The goal is to find, among 12 crystals that contain sulfur, a crystal whose minimum direct gap is 0.998 eV to within 0.080 eV. The minimum direct gap was computed with GLLB-SC in GPAW 26.7.0, candidate by candidate. Structural relaxation was done separately, with r2SCAN, before any of these values were calculated. Known mean atomic mass for all candidates:

```
candidate   structure  mean atomic mass (u)
HfSnS3O            Cm                    68
AlGaIn6S8        Amm2                    65
Pb8Se5S3         Pmmm                   134
Zn4CdSe4S        Imm2                    72
CdHgS2             Cm                    94
Cd4Te2SeS       P-42m                   102
MgCd2SeS2        Imm2                    65
Pb2SeS         P4/nmm                   131
Pb7Te3Se3S         Cm                   150
MgCd5S6          P31m                    65
Li2CdGeS4      Pmn2_1                    41
ZrSnSe2S2         P-4                    72
```

Earlier results for crystals that contain sulfur show that a higher mean atomic mass mostly goes with a smaller minimum direct gap, so that's a useful guide for picking the next candidate.

1. The first calculation is for MgCd2SeS2. It gives 3.054 eV.
2. That's too high, so next is a crystal with a higher mean atomic mass: Pb8Se5S3, at 134 u. It gives 0.934 eV.

This crystal fits 0.998 eV, which means the search is over after two runs.